To find the biaxial strain in the (100) plane at which AgAu (P4/mmm) has a density of 14.115 g/cm³ (within 0.010 g/cm³), calculations were run with PBE using VASP 6.6.1. Within this data set, results can only be looked up at -0.5, 0, +0.5 and +1 %.

The search starts at +1 %, where the result is 14.034 g/cm³.

Because stretching a crystal usually lowers its density, a value that is too low tells us which side to search next. The next setting is 0 %, with a result of 14.196 g/cm³.

Following a straight line through the two most recent runs, the target would be met at roughly +0.50 %. At +0.5 %, the nearest setting, the result is 14.116 g/cm³.

This is within the tolerance, and the search ends after three runs.